Effect of pressure on the Fermi velocity of ScRu (CsCl type), with a target value in view

Question: what pressure gives ScRu (CsCl type) a Fermi velocity of 5.13 ×10⁵ m/s, within 0.02 ×10⁵ m/s? The runs below use PBE as implemented in CP2K. The settings I can compute are limited to 0, 2, 4, 6 and 8 GPa.

At 0 GPa, the result is 4.97 ×10⁵ m/s. My first run used the setting at one end of the range, and its result came out too low. That leaves only settings on one side, so I ran 2 GPa next, which gives 5.05 ×10⁵ m/s. A linear estimate from the two latest runs gives about 4.0 GPa. The closest setting I can use is 4 GPa. It gives 5.13 ×10⁵ m/s. This run, at 4 GPa with 5.13 ×10⁵ m/s, meets the target. I stop here after three runs.